**Determination of the biaxial strain in the (001) plane at which LaYO3 (Cm) attains a target density**

It was to be determined at which biaxial strain in the (001) plane the density of LaYO3 (Cm) comes to 5.97 g/cm³ within 0.01 g/cm³. Calculations were performed with UPET 0.3.1 at the PET-OMat-S level. For this search, computations are limited to the settings -1, 0, +1 and +2 %.

The starting point was +1 %, for which 5.82 g/cm³ was found.

So far the result is too low. It is known that stretching a crystal usually lowers its density. Accordingly, -1 % is chosen as the next setting, and 5.97 g/cm³ is obtained.

The tolerance is met, and the search is concluded with two runs in total.